The strain normal to the plane of SiO2 (rutile) is to be brought to −0.728 %, within 0.200 %, by adjusting the biaxial strain in the (100) plane. Each run is a BKS calculation in LAMMPS. Only the settings -2, -1, +1 and +2 % may be used for the runs.

A first run at +2 % gives −1.604 %.

Given that a crystal that is stretched in a plane usually gets thinner across it, a value that is too low points towards −1 %. The run at that setting gives 0.832 %.

A linear estimate from the last two results places the target near +0.9 %. The closest setting that can be used is +1 %, which yields −0.793 %.

This falls within the tolerance of the target, so the search ends.